Of 13 crystals of space group C2, which reaches a minimum direct gap of 1.28 eV, within 0.20 eV? Calculations with PBEsol in GPAW 26.7.0 answer this, one candidate at a time. All calculations used structures relaxed earlier with r2SCAN.

The following table gives the known mean atomic mass of each candidate.

| candidate | mean atomic mass (u) |
|---|---|
| AlGa2P3 | 43 |
| In2Ag2SeS3 | 78 |
| TiSi2O6 | 22 |
| SiGe3O8 | 31 |
| Al2Ga3Sb5 | 87 |
| Al2B3Sb5 | 70 |
| LaScSi2O7 | 32 |
| Ga6Sb2AsP3 | 69 |
| LuYTa2O8 | 63 |
| In2Au2SeS3 | 100 |
| Li2In2SeS3 | 52 |
| Mg2SiSnN4 | 31 |
| Ge2Se3S | 69 |

Earlier results for crystals of space group C2 show that a higher mean atomic mass mostly goes with a smaller minimum direct gap. This guides the choice of candidates.

1. The search starts with In2Ag2SeS3, which gives 0.21 eV.
2. The value lies below the target, so LuYTa2O8 is chosen for its lower mean atomic mass, 63 u. It yields 4.15 eV.
3. The last two results, joined by a straight line, suggest a mean atomic mass of about 74 u. The nearest candidate still available is Al2B3Sb5 at 70 u. It gives 1.26 eV.

This meets the target within the tolerance, so the search ends here with this crystal.